This section searches 9 films that contain aluminium for an ionisation energy of 4.794 eV, with a tolerance of 0.080 eV. The ionisation energy of each candidate is computed in turn with SIESTA 5.4.2 at the LDA level. The geometries were taken from earlier relaxations with PBE.

Earlier calculations provide the band gap for all candidates, as listed below.

| candidate | crystal structure | film | band gap (eV) |
|---|---|---|---|
| Al3GaSb4(11-20) | R3m | 11.0 Å | 0.578 |
| YAlO3(11-20) | – | 11 Å, O at the surface | 3.953 |
| Sc4AlN5(110) | I4/mmm | 8.9 Å | 0.328 |
| AlGaInP3(11-20) | P3m1 | 8.0 Å | 1.335 |
| Al5AsP4(100) | I-4 | 4.4 Å | 0.798 |
| InAlSb2(11-20) | R3m | 9.1 Å | 0.879 |
| Al3GaSb3As(11-20) | R3m | 8.6 Å | 0.843 |
| AlGaInAs3(010) | Imm2 | 10.4 Å | 0.800 |
| Sc3AlN4(11-20) | R-3m | 7.8 Å | 0.150 |

Among films that contain aluminium, a larger band gap has mostly gone together with a higher ionisation energy in earlier results, and the choice was made accordingly.

1. The first calculation is for AlGaInAs3(010) and gives 5.111 eV.
2. The value exceeds the target. Next is Sc4AlN5(110), whose band gap is smaller, at 0.328 eV. The result is 3.679 eV.
3. A straight line through the last two results puts the target at a band gap of about 0.696 eV. Of the crystals left, Al5AsP4(100) comes nearest, at 0.798 eV, and gives 5.415 eV.
4. A straight line through the last two results puts the target at a band gap of about 0.630 eV. Of the candidates left, Al3GaSb4(11-20) comes nearest, with 0.578 eV, and it gives 4.820 eV.

The result matches the target of 4.794 eV, so this is the crystal sought. The search took four runs.